Among 16 crystals of three elements, the aim is to find one with a density of 3.0 g/cm³, within 0.4 g/cm³, by calculating the density with r2SCAN in GPAW for one candidate after another. Each candidate's mean atomic mass is known beforehand and appears in the table below.

```
candidate         structure  mean atomic mass (u)
HfPtSi         half-Heusler                 133.9
TiZnIr2             Heusler                 124.4
SnSiO4                 P321                  35.1
AlGaCo         half-Heusler                  51.9
B2PN                 Pmn2_1                  16.7
Al2TeS                 Fmmm                  53.4
SnPb3Se4             P4/mmm                 132.0
KSrI3                P4/mbm                 101.5
InCuSe2               I-42d                  84.1
BaLiF3     cubic perovskite                  40.3
V10Si3Ge3             P-62m                  50.7
InBP2                  P3m1                  46.9
TaPdGe               P4/nmm                 120.0
HfPtGe2              Pmn2_1                 129.7
Cu5AuSn6              P-3m1                 102.2
SrPtSi3                I4mm                  73.4
```

For crystals of three elements, earlier results indicate that the density is mostly higher where the mean atomic mass is higher. The search uses this as a guide.

To begin with, BaLiF3 is calculated and yields 5.2 g/cm³.

Too high a result calls for a lower mean atomic mass, and B2PN, with 16.7 u, gives 3.2 g/cm³.

The crystal thus meets the target within the tolerance, and the search ended.